Among 12 crystals of three elements, one with a minimum direct gap of 1.181 eV, within 0.100 eV, is sought. The minimum direct gap is calculated for one candidate after another with B3PW91 in PySCF. All calculations were performed on structures relaxed with PBEsol. The mean atomic mass of each candidate is already known and is listed below.

| candidate | mean atomic mass (u) |
|---|---|
| Sb3AsSe3 (R3m) | 96.73 |
| Ba2SeS (P4/mmm) | 96.42 |
| SrHfO3 (cubic perovskite) | 62.82 |
| Pb4Te3S (Pm) | 155.46 |
| Tl3AsSe3 (R3m) | 132.14 |
| Li2SiN2 (I4/mmm) | 14.00 |
| TiGeO3 (P4mm) | 33.70 |
| CdSnP2 (I-42d) | 73.27 |
| Al3SbAs2 (P3m1) | 58.76 |
| B2PN (P3m1) | 16.65 |
| KNbO3 (cubic perovskite) | 36.00 |
| Zn2TeSe (P3m1) | 84.33 |

It is known from earlier results for crystals of three elements that the minimum direct gap is mostly smaller when the mean atomic mass is higher. The search is directed accordingly.

For Al3SbAs2, taken first, the minimum direct gap is found to be 1.884 eV.

This is too high, so a crystal with a higher mean atomic mass is taken next: Zn2TeSe, with 84.33 u. It gives 1.681 eV.

A straight line through the last two results places the target at a mean atomic mass of about 147.31 u. Of the remaining candidates, Pb4Te3S comes nearest (155.46 u) and gives 1.243 eV.

The crystal sought is thus found after three runs.